The question here is the pressure at which HfVSi4 (Amm2) attains a density of states near the Fermi level of 0.51 states/eV per atom, within 0.01 states/eV per atom, and it is answered by calculations with r2SCAN in the unnamed plane-wave code. The crystal structures had been relaxed with PBE before these calculations. Runs could be performed at 0, 5, 10 and 20 GPa and at no other settings.

Starting at 0 GPa, the value obtained is 0.55 states/eV per atom.

With the first run placed at the extreme end of the range and its result too high, the search could only move in one direction. 5 GPa was therefore tried next, giving 0.53 states/eV per atom.

Drawing a straight line through the last two results puts the target near 10.0 GPa, so the next run is at 10 GPa, the closest setting available. It gives 0.50 states/eV per atom.

That result is within the tolerance, and no further runs were needed.

Below, each of the runs described in this section is listed in the order in which it was made.

```
pressure (GPa)  DOS within 0.2 eV of the Fermi level (states/eV per atom)
0                                                                    0.55
5                                                                    0.53
10                                                                   0.50
```